For ZnCd3Te3Se (R3m), the pressure is sought that brings the volume per atom to 31.24 Å³, within 0.05 Å³, using r2SCAN calculations in VASP. The accessible settings are limited to 0, 0.5, 1 and 1.5 GPa.

A first calculation at 0 GPa returns 31.92 Å³. So far the result is too high. Because pressure lowers the volume per atom, the search moves to 1 GPa. The result there is 31.26 Å³. That result meets the target of 31.24 Å³ within the tolerance. The search stops after two runs.